**Finding the pressure that gives MgZn2O3 (P3m1) a target maximum zone-centre phonon frequency without LO shift**

At which pressure does the maximum zone-centre phonon frequency without LO shift of MgZn2O3 (P3m1) reach 601.73 cm⁻¹, within 4.00 cm⁻¹? Calculations with PBEsol in VASP 6.6.1 answer this. Runs are possible only at 0, 4, 8, 12 and 16 GPa.

At 0 GPa, the first calculation gives 581.96 cm⁻¹. Result of the first run, at the edge of the range: too low. The search therefore moves to the only side left and runs 8 GPa, obtaining 621.97 cm⁻¹. The last two runs give a linear estimate of about 4.0 GPa, so the next run is at 4 GPa, the nearest available setting. It gives 602.56 cm⁻¹. The result lies within the tolerance of the target, and the search stops after three runs.

The table below lists all runs described above, in the order in which they were made.

| pressure (GPa) | max. phonon at Γ, no LO shift (cm⁻¹) |
|---|---|
| 0 | 581.96 |
| 8 | 621.97 |
| 4 | 602.56 |